Among 11 crystals that contain oxygen, I searched for one with a density of 5.48 g/cm³, to within 0.20 g/cm³, calculating candidates one by one with PBE in VASP.

Each candidate is listed with its mean atomic mass, known beforehand.

```
candidate       structure  mean atomic mass (u)
LaV2AgO6           P4/mmm                  44.5
Mg3CuO4             Pm-3m                  25.1
MgZrO3                R3c                  32.7
Ti2AgSbO6              R3                  42.1
Sr2ZrTiO6          P4/mbm                  41.0
BaZr2PbO6            Cmcm                  62.3
Cd2SiO4            I4/mmm                  45.3
LiAuO              I4/mmm                  73.3
HfSiO4                 Pc                  45.1
TaInO4              P-4m2                  60.0
Sc2AlGa3In2O12         R3                  37.4
```

I rely on a trend seen in earlier results for crystals that contain oxygen: those with a higher mean atomic mass mostly have a higher density.

The first candidate is LaV2AgO6, and its density comes out as 6.47 g/cm³. Too high, so I move to a lower mean atomic mass and pick Sc2AlGa3In2O12 (37.4 u). The result is 5.62 g/cm³. That matches the target of 5.48 g/cm³, so the search ends here after two runs.